We used VASP 6.6.1 with PBE+D3(BJ) to work out which pressure gave CuBiH4 (Cmmm) a volume per atom of 10.732 Å³, allowing 0.040 Å³ either way. Only the settings 0, 1, 2, 3 and 4 GPa are admissible for the calculations.

The first run, at 0 GPa, gave 10.966 Å³. At this point the value was too high. We knew that pressure lowers the volume per atom, so we moved to 2 GPa, which gave 10.575 Å³. Joining the last two results with a straight line pointed to about 1.2 GPa for the target. The run at 1 GPa, the nearest available setting, gave 10.759 Å³. With 10.759 Å³ at 1 GPa, the target was met. That took three runs in total.